The aim is to find the pressure at which the mean nearest-neighbour distance of Na2Li2SeO (R3m) reaches 2.1761 Å, to within 0.0100 Å. The mean nearest-neighbour distance is calculated with PBEsol in Quantum ESPRESSO 7.5. Calculations are available only at the following settings: 0, 3, 6 and 12 GPa.

A first calculation at 0 GPa gives 2.2971 Å. It is known that pressure usually brings the atoms closer together. With the current value too high, the next run therefore uses 6 GPa and returns 2.2160 Å. Continuing in the same direction, the next run is made at 12 GPa, and gives 2.1501 Å. No setting meets the tolerance. The neighbouring settings 6 GPa and 12 GPa give results on either side of the target of 2.1761 Å, but neither is close enough. The nearer is 12 GPa, at 2.1501 Å, and linear interpolation between the two places the target at about 9.6 GPa.